This search asks which biaxial strain in the (010) plane gives Ca3MnO4 (C2/m) a volume per atom of 12.839 Å³, with a tolerance of 0.010 Å³. The answer comes from a series of calculations with PBEsol in GPAW 26.7.0. Only -0.5, 0, +0.5 and +1 % are available as settings for the runs, and any answer must be chosen from among them.

We begin with a first run at -0.5 %, which gives 12.749 Å³. Because the current value is too low, we need to push it the other way. Here a basic physical fact helps: stretching a crystal usually gives it more volume. Following it, we choose +0.5 % and obtain 12.916 Å³. A linear estimate from the last two runs points to roughly +0.04 %. The nearest setting we can use is 0 %, which gives 12.832 Å³. This is close enough to 12.839 Å³ to count as a match, so no further runs are needed. In total we made three runs.